The goal is a band gap of 0.84 eV, within 0.10 eV, among 13 crystals that contain gallium. Each candidate is calculated in turn, using PBEsol in Quantum ESPRESSO.

The table below lists the mean atomic mass of each candidate, which is already known.

| candidate | structure | mean atomic mass (u) |
|---|---|---|
| AlGaPN | Pmn2_1 | 35.4 |
| Mg3GaP | Pm-3m | 34.7 |
| Al6GaInN8 | Pm | 28.7 |
| LaSc5GaN7 | Cm | 38.0 |
| Al4GaP5 | I-4 | 33.3 |
| Al2GaInN4 | R3m | 36.8 |
| AlGaInP3 | Cm | 50.7 |
| Al3Ga2BN6 | P31m | 26.3 |
| Al8Ga2SbAs5P4 | C2 | 48.8 |
| Cs2Ga2Br3Cl3 | Fmm2 | 75.1 |
| Y3GaN4 | Pm-3m | 49.1 |
| Ga2B2PN3 | P3m1 | 29.3 |
| GaCu2Au | Heusler | 98.4 |

Earlier results for crystals that contain gallium show that those with a higher mean atomic mass mostly have a smaller band gap. This guides the choice of candidates.

We start with Al8Ga2SbAs5P4, which gives 1.09 eV.

Above target, so we choose a higher mean atomic mass. AlGaInP3 (50.7 u) gives 1.42 eV.

With AlGaInP3, the value moved away from the target despite the rule of thumb. Since mean atomic mass does not settle it alone, the search continues. With the result too high, we turn to Cs2Ga2Br3Cl3, which has a higher mean atomic mass (75.1 u). Result: 0.75 eV.

With this result, the crystal that was looked for is found after three runs.